Which of 9 crystals that contain gallium has a formation energy of -0.36 eV/atom, within 0.02 eV/atom? The formation energy is calculated for one candidate at a time with r2SCAN in VASP.

Earlier calculations give the mean nearest-neighbour distance of each candidate:

```
candidate             mean nearest-neighbour distance (Å)
NaGaSi (P4/nmm)                                    2.7499
AgGaS2 (P3m1)                                      2.4421
GaIn4BSb6 (Cm)                                     2.6346
Al2GaP3 (Imm2)                                     2.3662
GaInSbAs (Ima2)                                    2.5870
MgAl2Ga (I-4m2)                                    2.8965
GaAgSeS (I2_12_12_1)                               2.3889
Ga2SbAs (P3m1)                                     2.5125
Al3GaFe2 (C2)                                      2.4817
```

Trend from earlier results, limited to crystals that contain gallium: larger mean nearest-neighbour distance, mostly higher formation energy. Candidates are picked accordingly. Starting with Al3GaFe2 gives a formation energy of -0.14 eV/atom. Since the value is above the target, a candidate with a smaller mean nearest-neighbour distance follows: Al2GaP3, at 2.3662 Å. Result: -0.67 eV/atom. A linear estimate from the last two results gives a mean nearest-neighbour distance of about 2.4338 Å. The closest remaining candidate is AgGaS2 (2.4421 Å), which yields -0.49 eV/atom. The search ended without a match. The wanted crystal should have a mean nearest-neighbour distance between 2.4421 Å and 2.4817 Å. None of the untried candidates lies in this interval. Closest: AgGaS2, with -0.49 eV/atom.